Mean nearest-neighbour distance of Ti3NiSi4 (Pm) as a function of strain along [010] under uniaxial stress

Here the mean nearest-neighbour distance of Ti3NiSi4 (Pm) should come out at 2.4063 Å, within 0.0005 Å. The unknown is the strain along [010] under uniaxial stress. We search for it with LDA runs in CP2K. Bear in mind that the runs are limited to 0, +0.5, +1 and +1.5 %.

The first run is at 0 %. It gives 2.3971 Å. The result so far is too low. Physics gives a guide here: stretching a crystal usually moves its atoms apart. Following it, we choose +1 % and obtain 2.4032 Å. On a straight line through the last two results, the target lies at about +1.51 %. At +1.5 %, the nearest available setting, we get 2.4062 Å. That is close enough to 2.4063 Å. The search stops after three runs.

The runs above are summarised in the table that follows, in the order in which they were made.

<table>
<tr><th>strain (%)</th><th>mean nearest-neighbour distance (Å)</th></tr>
<tr><td>0</td><td>2.3971</td></tr>
<tr><td>1</td><td>2.4032</td></tr>
<tr><td>1.5</td><td>2.4062</td></tr>
</table>